Protocol: setting the uniaxial stress of CaCO3 (Pnma) through the strain along [001] under uniaxial stress

The aim of this experiment is to find the strain along [001] under uniaxial stress at which CaCO3 (Pnma) has a uniaxial stress of 0.48 GPa, with a tolerance of 0.08 GPa. The runs use PET-MAD-S 1.6 in UPET 0.3.1. We can perform runs at -2, -1, +1 and +2 %, but at no other settings.

Run 1 is made at -1 %. It gives -0.30 GPa.

So far the result is too low. It is known that more stretching needs more tensile stress. The search therefore continues with +1 %, and the calculation returns 0.47 GPa.

With this the target of 0.48 GPa is met within the tolerance, and the search is complete.